# HfC (rock salt): the share of C replaced by N that gives a chosen volume per atom

Search over share of C replaced by N for HfC (rock salt). Target volume per atom: 12.01 Å³ within 0.04 Å³. Each run is a PBEsol calculation in VASP. Calculations can be done for 0, 25, 50, 75 and 100 % and for no other settings.

Starting point: 75 %. Result: 11.54 Å³. The value lies below the target. A second run at 50 % should show the direction. It gives 11.76 Å³. A straight line through the last two runs reaches the target at about 22 %. The nearest available setting is 25 %. It gives 11.99 Å³. This lies within the tolerance. The search ends.